We want to find the pressure at which Tl3BiF6 (Fm-3m) has a volume per atom of 22.917 Å³, with a tolerance of 0.070 Å³. To do this, we run SevenNet-0 calculations in SevenNet at several settings. The calculations can only be run at the following settings: 0, 0.5, 1 and 2 GPa.

At 0 GPa, the starting point, the calculation yields 23.689 Å³. The result so far is too high. Since pressure lowers the volume per atom, the next setting should lie on the side that corrects this, so we ran 1 GPa, which gave 22.885 Å³. This result meets the target within the tolerance, so we stopped the search at this point.